The aim was to find the biaxial strain in the (11-20) plane at which the volume per atom of Fe3RuC4 (R3) reached 8.37 Å³, within 0.02 Å³. Calculations with LDA in VASP were used to answer this. Only the settings -2.25, -1.5, -0.75 and 0 % were available for the runs.

Starting at 0 %, the calculated value was 8.58 Å³. The run left the value too high. As stretching a crystal usually gives it more volume, the setting was moved to −0.75 %, and the result was 8.48 Å³.

The last two runs, joined by a straight line, pointed to about −1.58 %. At −1.5 %, the closest available setting, the result was 8.37 Å³. This met the tolerance, and no further runs were needed. In total, three runs were made.